Finding a crystal with a given minimum direct gap among crystals of two elements

Suppose we want a crystal with a minimum direct gap of 3.2 eV, give or take 0.2 eV, among 9 crystals of two elements. We calculate the minimum direct gap of the candidates one by one with PBEsol+D3, using GPAW. Before these calculations, the structures had been relaxed with another method, r2SCAN+D3(BJ).

We do not need to calculate the mean atomic mass, because it is already known for all candidates, and the table lists it.

| candidate | structure | mean atomic mass (u) |
|---|---|---|
| As2Se3 | C2/m | 77.4 |
| InSe | P-6m2 | 96.9 |
| H2O | Cmc2_1 | 6.0 |
| GaSe | P-6m2 | 74.3 |
| BiS2 | C2/m | 91.0 |
| GaTe | C2/m | 98.7 |
| InSe | P6_3/mmc | 96.9 |
| H2O | C222_1 | 6.0 |
| H4C5 | P2_1/c | 7.1 |

Among crystals of two elements, earlier results show that the minimum direct gap is mostly smaller when the mean atomic mass is higher. This guided which candidate we tried.

1. We begin the search with InSe (P-6m2) and obtain a minimum direct gap of 0.3 eV.
2. Since we are below the target, we look for a lower mean atomic mass. For GaSe it is 74.3 u, and the result is 0.9 eV.
3. The result is below the target. Following the rule of thumb, we turn to a lower mean atomic mass and try H4C5 (7.1 u), which gives 3.2 eV.

This crystal fulfils the target of 3.2 eV. It is the one we were looking for, found after three runs.